For LiF (rock salt), the aim is a minimum direct gap of 13.488 eV within 0.005 eV. The strain along [001] under uniaxial stress is varied, and each setting is calculated with G0W0@PBE in VASP 6.6.1. Before these calculations, all structures were relaxed with PBEsol. Only the settings 0, +0.5, +1 and +1.5 % were available for the runs.

The initial setting is 0 %, and it gives 13.527 eV.

The starting setting was at one end of the range, and the value it produced is too high. This leaves only settings on one side to try. We therefore continue with +1 %, which yields 13.452 eV.

Drawing a straight line through the two most recent points gives roughly +0.52 % for the target. The closest setting we can use is +0.5 %, and it yields 13.491 eV.

Since this matches the target of 13.488 eV within the tolerance, no further runs are needed.